## Which biaxial strain in the (0001) plane gives AlAgO2 (P6_3/mmc) the volume per atom we want?

In this exercise, we look for the biaxial strain in the (0001) plane at which AlAgO2 (P6_3/mmc) has a volume per atom of 11.7 Å³, to within 0.1 Å³. The calculations use WC in SIESTA. The settings you can choose from are 0, +1.5, +3 and +4.5 %, and nothing in between can be run.

The first run, at 0 %, gives 11.1 Å³.

The current value is too low. We know that stretching a crystal usually gives it more volume. That points to +3 % as the next setting, and it gives 11.7 Å³. The target is reached at +3 %, with 11.7 Å³. In total, two runs were made.